Using VASP with optB88-vdW, we search for the strain along [1-100] under uniaxial stress at which the volume per atom of Al4C3 (R-3m) equals 11.55 Å³ within 0.02 Å³. Calculations can only be run at the following settings: -4.5, -3, -1.5 and 0 %.

We start at 0 %, which gives 11.61 Å³. The current value is too high, and stretching a crystal usually gives it more volume. This points towards −1.5 %, where the result is 11.51 Å³. Although 11.55 Å³ falls between the results for −1.5 % and 0 %, neither is close enough, and there is no setting between them to try. We therefore report −1.5 %, at 11.51 Å³, as the closest. Interpolating linearly between the two suggests the target would be reached at about −0.9 %.